## Minimum direct gap among crystals that contain germanium

The task is to find, among 11 crystals that contain germanium, one with a minimum direct gap of 1.174 eV, within 0.100 eV. Candidates are calculated one by one with PBEsol in Quantum ESPRESSO. The mean atomic mass is known for all of them. It is listed below.

| candidate | structure | mean atomic mass (u) |
|---|---|---|
| Si3GeO8 | Cmmm | 24 |
| Hf2GeO6 | Immm | 58 |
| WGeO5 | Pmm2 | 48 |
| Ge3SnO8 | C2/m | 39 |
| Y2SiGeO7 | Cm | 36 |
| ZrGe2SnO8 | Cmmm | 40 |
| Cs2GePbBr6 | Fm-3m | 103 |
| Ge2SiN4 | Cc | 33 |
| BaZrGe2O7 | Imma | 44 |
| Ge2SnO6 | C2/c | 40 |
| ZnGeN2 | I-42d | 42 |

Among crystals that contain germanium, earlier results link the two properties. When the mean atomic mass is higher, the minimum direct gap is mostly smaller. The choice follows this. First candidate: Ge2SnO6, giving 2.272 eV. The result is above the target. So the next pick is Hf2GeO6, with a higher mean atomic mass of 58 u. It gives 1.129 eV. Hf2GeO6 gives 1.129 eV. This meets the target of 1.174 eV. The search took two runs.